**Adjustment of thickness of a film with (110) faces to reach a target density of states near the Fermi level in Rh (fcc)**

The question considered here is the thickness of a film with (110) faces at which Rh (fcc) attains a density of states near the Fermi level of 1.58 states/eV per atom, with a tolerance of 0.02 states/eV per atom. Calculations with PBEsol, carried out in VASP 6.6.1, are used to answer it. Calculations are available only at 5.3, 8, 10.7 and 13.4 Å.

The first run, at 5.3 Å, gives 2.28 states/eV per atom. A value that is too high at the very edge of the range leaves only one direction open. Accordingly, 10.7 Å is tried next, with a result of 1.57 states/eV per atom. This is within the tolerance of the target, and the search ends here.